Goal: a lattice parameter a of 3.61 Å (within 0.01 Å) for Sc2AlP3 (P-6m2), reached by changing the pressure. Calculations were done with PET-OMAD-S in UPET 0.3.1. Runs were only possible at 0, 2.5, 5, 7.5 and 10 GPa.

At 0 GPa, the first calculation gave 3.64 Å.
Because pressure usually shortens the lattice parameters and the last result was too high, the next setting followed directly: 5 GPa. Its run gave 3.58 Å.
Drawing a straight line through the last two results put the target near 2.5 GPa. The closest setting we could use was 2.5 GPa. It gave 3.61 Å.
That result met the target of 3.61 Å, and no further runs were made.